Among 10 indium-doped crystals, we want one with a change in volume per atom of 2.805 %, accepting a deviation of up to 0.200 %. The candidates are run one by one with LDA in VASP.

For each candidate, the distance to the site's neighbours is known from previous calculations, as listed below.

| candidate | crystal structure | defect | mean distance to neighbours (Å) |
|---|---|---|---|
| SiC | zinc blende | In-doped, cell of 54 atoms | 2.11 |
| MgSc4Al2Cd | R-3m | In-doped, cell of 32 atoms | 2.95 |
| Si2GeN4 | R3m | In-doped, cell of 28 atoms | 2.10 |
| FeCoC2O6 | R-3 | In-doped, cell of 40 atoms | 2.13 |
| Al4GaCuO8 | F-43m | In-doped, cell of 28 atoms | 2.12 |
| AlGa2AsP2 | P3m1 | In-doped, cell of 24 atoms | 2.51 |
| SiGe2Sn | P-4m2 | In-doped, cell of 32 atoms | 2.56 |
| SiGeSn2O8 | C2/m | In-doped, cell of 36 atoms | 2.10 |
| Au5Sn | R32 | In-doped, cell of 24 atoms | 2.90 |
| MgZnSi2O6 | R3 | In-doped, cell of 40 atoms | 2.09 |

A useful guide comes from earlier results for indium-doped crystals: where the distance to the site's neighbours is larger, the change in volume per atom is mostly smaller.

Our first calculation was for In-doped Au5Sn. Its change in volume per atom is -0.414 %.

This falls short of the target. A candidate with a smaller distance to the site's neighbours is needed, and In-doped FeCoC2O6, with a distance to the site's neighbours of 2.13 Å, gives 2.848 %.

The result lies close enough to 2.805 %, which makes this crystal the one we wanted. The search ended after two runs.